**Finding the biaxial strain in its plane that gives SnO (single layer) the wanted band gap**

For SnO (single layer), we search for the biaxial strain in its plane that gives a band gap of 3.428 eV within 0.004 eV, calculating each setting with r2SCAN in GPAW. Keep in mind that calculations are available only at -1.2, 0, +1.2 and +2.4 %, so the answer has to be one of these settings.

We start at -1.2 % and obtain 3.438 eV. Result of the first run, at an extreme setting: too high. Settings on one side are therefore excluded, and +1.2 % is run next. It gives 3.408 eV. A linear estimate from the last two points puts the target near -0.4 %. We take the closest setting, 0 %, and obtain 3.427 eV. This is within the tolerance, so the search stops here.